# Matching a target band gap within crystals of space group P1

One candidate at a time, PBE runs in Quantum ESPRESSO look for a crystal among 11 crystals of space group P1 with a band gap of 3.2 eV, within 0.1 eV.

From earlier calculations, the candidates have the following volumes per atom:

```json
[
  {"candidate": "BaSrLi2B6S12", "volume per atom (Å³)": 22.5},
  {"candidate": "ZnBe10CdO12", "volume per atom (Å³)": 8.1},
  {"candidate": "Zr3HfS8", "volume per atom (Å³)": 20.8},
  {"candidate": "ZrHf2TiO8", "volume per atom (Å³)": 11.5},
  {"candidate": "KLi2AuO2", "volume per atom (Å³)": 16.0},
  {"candidate": "NbVZnCdO7", "volume per atom (Å³)": 14.6},
  {"candidate": "YScSiGeO7", "volume per atom (Å³)": 13.0},
  {"candidate": "TiGe3As4O2", "volume per atom (Å³)": 23.0},
  {"candidate": "Cd5Hg3Te6SeS", "volume per atom (Å³)": 34.4},
  {"candidate": "HfZn4Si2GeN8", "volume per atom (Å³)": 11.6},
  {"candidate": "Ti3GeAs4O2", "volume per atom (Å³)": 23.5}
]
```

The choice is guided by earlier results for crystals of space group P1: a larger volume per atom has mostly come with a smaller band gap.

Cd5Hg3Te6SeS comes first. Its band gap is 0.0 eV. Since the result falls short of the target, the next candidate is chosen with a smaller volume per atom. This is Zr3HfS8, with a volume per atom of 20.8 Å³, and its calculation yields 0.8 eV. The result is too low. Next comes ZnBe10CdO12, whose volume per atom is smaller (8.1 Å³). It gives 3.3 eV. That matches the target of 3.2 eV, so this is the crystal sought, found after three runs.